Using PBE in GPAW, we look for the strain along [001] under uniaxial stress that brings the volume per atom of GaInCu2Se4 (I-42m) to 24.110 Å³, within 0.007 Å³. The set of allowed settings is limited to 0, +0.75, +1.5 and +2.25 %.

The search begins with a run at 0 %, which gives 24.067 Å³. We know that stretching a crystal usually gives it more volume. With the current value too low, this points to +0.75 % as the next setting, which gives 24.114 Å³. With this result close enough to 24.110 Å³, the search ends after two runs.